For WMoSe4 (P-6m2), we look for the biaxial strain in the (0001) plane that brings the minimum direct gap to 1.08 eV, within 0.01 eV. Each run uses GFN1-xTB in tblite. The runs are limited to 0, +0.75, +1.5 and +2.25 %, and nothing in between.

The first run, at +0.75 %, gives 1.21 eV.

We need a lower value but can't tell the direction from one run, so we check 0 %. It gives 1.28 eV.

We take a linear estimate through the last two runs: about +2.14 %. The nearest available setting, +2.25 %, gives 1.08 eV.

We are within the tolerance now, so we can stop. In total it takes three runs.